Calculations with GLLB-SC in GPAW are used to find the thickness of a film with (11-20) faces at which the minimum direct gap of MgZnO2 (R3m) comes to 4.80 eV, allowing a deviation of 0.03 eV. Structural relaxation preceded these calculations and was carried out with PBEsol. Calculations can be performed only at the following settings: 4.9, 6.5, 8.1 and 9.7 Å.

At 9.7 Å, the starting point, the result is 4.46 eV. The search began at a setting at the edge of the range, where the value proved too low. This leaves settings on a single side, of which 6.5 Å comes next. Its result is 4.82 eV. The result is thus close enough to the target, and the search is complete after two runs.